Among 9 crystals of four elements, we search for one with a band gap of 1.41 eV within 0.06 eV. Candidates are computed one by one using PBEsol in VASP. Before the present calculations, each structure was relaxed with PBE. The mean atomic mass of each candidate is already known and listed below.

| candidate | structure | mean atomic mass (u) |
|---|---|---|
| Zr2Pt3Ir3B2 | P4mm | 136.6 |
| K4CrPtF12 | R-3m | 35.1 |
| ZrHfGeO6 | P3m1 | 48.7 |
| Al5InAs5P | Cm | 54.6 |
| Al3GaIn4S12 | R3 | 49.7 |
| SnPb4Se3S2 | R-3m | 124.9 |
| Sr2Zr2P3Cl3 | Amm2 | 55.7 |
| ZrTi2GeO8 | Imm2 | 32.3 |
| Hf3TiCN3 | R3m | 79.7 |

For crystals of four elements, earlier results show that a higher mean atomic mass mostly goes with a smaller band gap. This trend guides the choice of the next candidate.

For K4CrPtF12, the first candidate, the calculated band gap is 0.00 eV. Since the value is too low, ZrTi2GeO8 is tried next, having a lower mean atomic mass of 32.3 u. It yields 1.40 eV. Since this agrees with the target of 1.41 eV, the search ends with this crystal.